### Searching films that contain silicon for a target minimum direct gap

Goal: find which of 13 films that contain silicon comes to a minimum direct gap of 1.13 eV, within 0.10 eV. I ran r2SCAN in the unnamed code, one candidate after another.

For each candidate, the mean nearest-neighbour distance from earlier calculations is as follows.

| candidate | crystal structure | film | mean nearest-neighbour distance (Å) |
|---|---|---|---|
| WSiO4(110) | I4_1md | 4.3 Å | 1.72 |
| Y2Sc2Si3(11-20) | P-6m2 | 4.7 Å | 2.70 |
| SiGeO4(100) | C2/m | 8.7 Å | 1.78 |
| HfSiO4(110) | I4_1/amd | 4.7 Å | 1.72 |
| CdSiN2(010) | Pna2_1 | 6.7 Å | 1.81 |
| TiSiC2(11-20) | P3m1 | 8.0 Å | 1.90 |
| SrCu2SiS4(100) | I-42m | 6.1 Å | 2.29 |
| Si3SnCl(100) | – | 13 Å, H-capped, Cl at the surface | 2.30 |
| SiGeN2O(100) | P2_1 | 9.5 Å | 1.67 |
| MgSiO3(001) | C2/m | 11.1 Å | 1.69 |
| Ti2Pt2SiGe(11-20) | R3m | 8.3 Å | 2.48 |
| Si3SnF(100) | – | 13 Å, H-capped, F at the surface | 2.12 |
| CdAg2SiS4(100) | I-42m | 13.8 Å | 2.26 |

Earlier results for films that contain silicon show that those with a larger mean nearest-neighbour distance mostly have a smaller minimum direct gap. I used this to guide the choice.

First candidate: Ti2Pt2SiGe(11-20), with 0.17 eV. To bring the value up I chose CdAg2SiS4(100), with a smaller mean nearest-neighbour distance (2.26 Å). It gives 1.18 eV. That is close enough to 1.13 eV, so the search ends with this crystal.